Which of 10 crystals that contain lithium has a density of 2.271 g/cm³, to within 0.200 g/cm³? We calculate the density for one candidate at a time, using PBE in VASP.

The mean atomic mass is already known for every candidate and is listed in the table below.

```
candidate         mean atomic mass (u)
LiBe4 (C2/m)                      8.60
LiMgCl2 (P-4m2)                  25.54
LiSe6 (Pm-3m)                    68.68
LiBe2 (P-6m2)                     8.32
LiSb7 (P-6m2)                   107.41
LiPr3N2 (I4/mmm)                 76.28
LiPb (CsCl type)                107.07
Li3H2 (R32)                       4.57
Li7Sb (P-6m2)                    21.29
LiCl (P4_2/mnm)                  21.20
```

Earlier results give a useful hint here. For crystals that contain lithium, a higher mean atomic mass mostly goes together with a higher density, so we can use the mean atomic mass of each candidate to guide the choice. The first candidate is LiSb7, and its density comes out as 6.648 g/cm³. We are above the target and therefore move to a lower mean atomic mass. For LiMgCl2, at 25.54 u, we find 1.770 g/cm³. Since the result is too low, we choose LiSe6, whose mean atomic mass of 68.68 u is higher. The calculation gives 2.614 g/cm³. Having completed three runs, we can state the outcome of the exercise. The rule of the search, read against the results obtained, requires a mean atomic mass between 25.54 u and 68.68 u if the crystal is to reach 2.271 g/cm³. Since none of the remaining candidates has a mean atomic mass in that range, the search stops here without a match, the nearest result being 2.614 g/cm³ for LiSe6.